The 8 candidates are crystals of space group R-3m, and the aim is a maximum zone-centre phonon frequency without LO shift of 562.9 cm⁻¹ within 10.0 cm⁻¹. Calculations use SevenNet-0 in SevenNet 0.13.0, one candidate per run. Known mean nearest-neighbour distance of the candidates, from previous calculations:

| candidate | mean nearest-neighbour distance (Å) |
|---|---|
| Ca2IN | 2.7175 |
| In2PTe | 2.9016 |
| Na2V3Cl8 | 2.5547 |
| Rb2Sn2O3 | 2.3814 |
| Zr3NbO8 | 2.1982 |
| Sr2IN | 2.8793 |
| LiAuCl2 | 2.6406 |
| Ba2IN | 3.0474 |

Among crystals of space group R-3m, a larger mean nearest-neighbour distance has mostly gone with a lower maximum zone-centre phonon frequency without LO shift in earlier results. The choice is guided by this.

First candidate: In2PTe. Result: 119.0 cm⁻¹.

Too low. Next comes Rb2Sn2O3, whose mean nearest-neighbour distance is smaller (2.3814 Å). Result: 612.9 cm⁻¹.

Since the last value exceeds the target, a candidate with a larger mean nearest-neighbour distance is chosen. Na2V3Cl8 (2.5547 Å) gives 255.4 cm⁻¹.

No crystal was found after three runs. A mean nearest-neighbour distance between 2.3814 Å and 2.5547 Å is indicated by the results and by the rule that guided the search. No untried candidate lies in this interval. The nearest value obtained was 612.9 cm⁻¹, for Rb2Sn2O3.